**Locating the strain along [010] under uniaxial stress at which WSeS (Cm) reaches a target density**

We search for the strain along [010] under uniaxial stress at which the density of WSeS (Cm) reaches 9.28 g/cm³ within 0.01 g/cm³, using PET-OMAD-S+D3(BJ) calculations in UPET 0.3.1. The available settings are limited to -1.5, 0, +1.5 and +3 %.

We start at 0 % and obtain 9.20 g/cm³. We know that stretching a crystal usually lowers its density. As the present value is too low, the search continues with -1.5 % and obtains 9.28 g/cm³. This lies within the tolerance of the target, and the search ends here.